The question is which biaxial strain in the (001) plane brings the density of YSc4N5 (Immm) to 4.62 g/cm³, within 0.02 g/cm³. Runs with PBE in Quantum ESPRESSO 7.5 are used to find it. The search is restricted to -3, -1.5, 0, +1.5 and +3 %, since runs are possible at these settings alone.

The search begins at +1.5 %, which gives 4.52 g/cm³. The value obtained so far was too low. It is known that stretching a crystal usually lowers its density. The next run therefore used -1.5 %, on the side this points to. It gave 4.74 g/cm³.

A linear estimate from the last two results points to about +0.1 %. The run at 0 %, the closest available setting, gives 4.63 g/cm³. This value is within the tolerance. The search ends after three runs.